Search among crystals that contain magnesium for a crystal with a specified volume per atom

To identify a crystal with a volume per atom of 31.719 Å³ (tolerance 0.600 Å³) among 8 crystals that contain magnesium, r2SCAN calculations were run in the unnamed plane-wave code for one candidate at a time.

The mean atomic mass was already known for every candidate and is listed below.

| candidate | structure | mean atomic mass (u) |
|---|---|---|
| MgCoHg2O4 | Cm | 69 |
| MgCd2CoO4 | Cm | 47 |
| Mg4CuO5 | I4/m | 24 |
| MgZn5Te6 | P-31m | 93 |
| Mg2AlAuTe4 | I-42m | 98 |
| MgCu2GeTe4 | I-42m | 92 |
| Na4MgTe2Cl2 | I4/mmm | 49 |
| MgCdPb2N4 | I-4 | 76 |

Earlier results for crystals that contain magnesium had shown a tendency for those with a higher mean atomic mass to have a larger volume per atom as well, and the search made use of this. Starting with MgCd2CoO4, we obtained 13.926 Å³. The result was too low, so a crystal with a higher mean atomic mass was chosen next: Mg2AlAuTe4, with a mean atomic mass of 98 u. It gave 31.831 Å³. This matched the target of 31.719 Å³ within the tolerance, so this crystal was the one being looked for.